Crystals of two elements screened by longitudinal speed of sound

Calculations with PBEsol in the unnamed code are used to find which of 9 crystals of two elements has a longitudinal speed of sound of 8.98 km/s. Candidates are taken one by one, and a deviation of up to 0.20 km/s is accepted.

Known values of the volume per atom, from earlier calculations, are listed for each candidate below.

| candidate | volume per atom (Å³) |
|---|---|
| SiC (P2_1) | 10.365 |
| TaMo (Cmmm) | 16.349 |
| Ge3C (P3m1) | 16.963 |
| LiAu8 (I4/mmm) | 16.532 |
| CrSi2 (P6_422) | 11.585 |
| Ni2Ir7 (P-31m) | 13.380 |
| ThRh (Cmcm) | 22.390 |
| RuW (Pmma) | 14.537 |
| Ge7Pb (Pmm2) | 24.848 |

Previous results for crystals of two elements suggest a link: a larger volume per atom mostly comes with a lower longitudinal speed of sound. The choice of candidates follows this.

Ni2Ir7 is calculated first. The result is 5.47 km/s. The value lies below the target, so the next candidate needs a smaller volume per atom. SiC, with 10.365 Å³, gives 9.00 km/s. That matches the target of 8.98 km/s, so this is the crystal sought. The search stops here.